### Finding a desired maximum zone-centre phonon frequency without LO shift among crystals that contain phosphorus

The goal is a maximum zone-centre phonon frequency without LO shift of 388.88 cm⁻¹, within 20.00 cm⁻¹. We test 12 crystals that contain phosphorus one by one, using PET-OMAD-S in UPET.

For each candidate, the known mean atomic mass is given below.

| candidate | structure | mean atomic mass (u) |
|---|---|---|
| In4Sb3P | Pmm2 | 106.94 |
| Al4As3P | I-42m | 45.46 |
| Ga3In3Sb5P | Cm | 99.45 |
| In4SbAs2P | Pmm2 | 95.23 |
| Al5As3P2 | Cm | 42.16 |
| Al4AsP3 | I-42m | 34.47 |
| Na4TiP2O9 | Cmme | 21.61 |
| Al7As5P2 | R3m | 44.67 |
| Al2In2SbAs2P | C2 | 73.27 |
| CsTi2PC | P4mm | 54.33 |
| Al5GaPN5 | P3m1 | 25.47 |
| B4Sb2AsP | Cm | 49.08 |

In earlier results for crystals that contain phosphorus, a lower maximum zone-centre phonon frequency without LO shift mostly comes with a higher mean atomic mass. Candidates are chosen with this in mind.

1. First, Ga3In3Sb5P: the maximum zone-centre phonon frequency without LO shift is 320.19 cm⁻¹.
2. Since the value is too low, we try In4SbAs2P. Its mean atomic mass of 95.23 u is lower. The result is 300.66 cm⁻¹.
3. The result for In4SbAs2P moved away from the target, against the rule of thumb. So mean atomic mass is not all that counts. The search goes on. Since the value is too low, we try CsTi2PC. Its mean atomic mass of 54.33 u is lower. The result is 562.53 cm⁻¹.
4. The last two results suggest, by a linear estimate, a mean atomic mass of about 81.45 u. Al2In2SbAs2P is closest among those left, at 73.27 u. It yields 405.59 cm⁻¹.

It meets the target within the tolerance. The search ends after four runs.